TiAg (P4/nmm): setting the Fermi velocity with the strain along [001] under uniaxial stress

Using PBEsol in VASP, we look for the strain along [001] under uniaxial stress that brings the Fermi velocity of TiAg (P4/nmm) to 3.42 ×10⁵ m/s, with a tolerance of 0.03 ×10⁵ m/s. The available settings are limited to 0, +0.75, +1.5 and +2.25 %.

The first calculation is done at 0 %. It comes out at 3.61 ×10⁵ m/s. The value from the first run, made at one end of the range of settings, is too high. The remaining candidates all lie on one side of it. Taking +1.5 % next, we get 3.23 ×10⁵ m/s.

The last two runs, joined by a straight line, put the target at roughly +0.75 %. At +0.75 %, the closest setting to that, the result is 3.42 ×10⁵ m/s. The result is close enough to the target, so we are done after three runs.